Tuning the in-plane stress of GaSb (zinc blende) by biaxial strain in the (001) plane

For GaSb (zinc blende), we want the biaxial strain in the (001) plane at which its in-plane stress equals 1.814 GPa within 0.200 GPa. Runs with r2SCAN in VASP settle this. Calculations were possible only at -2, -1, +1 and +2 %.

At +1 %, the first calculation gives 0.898 GPa. The value so far is too low. Since more stretching needs more tensile stress, the next setting should lie on the side that corrects this, so we try +2 %, which gives 1.677 GPa. With this result inside the tolerance, we can stop the search.